### HfGe2 (Cmcm) and share of Ge replaced by Bi: a step-by-step search for a wanted lattice parameter b

In this example we want to find the share of Ge replaced by Bi at which the lattice parameter b of HfGe2 (Cmcm) comes to 15.31 Å, within 0.06 Å. We answer this with calculations using PBE in CP2K. Only 0, 5, 12.5 and 25 % are available as settings for the runs, and any answer must be chosen from among them.

A first run at 12.5 % gives us 15.44 Å. The value is above the target. Since one run does not show the direction, we try 5 % next and get 15.15 Å. The target 15.31 Å lies between the results for 5 % and 12.5 %, which are neighbouring settings, yet neither result falls within the tolerance. The closer of the two is 12.5 %, with 15.44 Å. A straight line between the two results would reach the target at about 9.1 %.